The Fermi velocity of RhRu3 (Cu3Au type) should reach 6.102 ×10⁵ m/s, within 0.030 ×10⁵ m/s. The biaxial strain in the (110) plane needed for this is found by PBEsol calculations in the unnamed plane-wave code. Calculations are available only at 0, +1, +2 and +3 %.

At 0 %, the first run yields 6.286 ×10⁵ m/s. With the value of the first run too high at the extreme setting, the search can proceed in one direction only. It continues with +1 %, giving 6.122 ×10⁵ m/s. This lies within the tolerance, and the search is complete.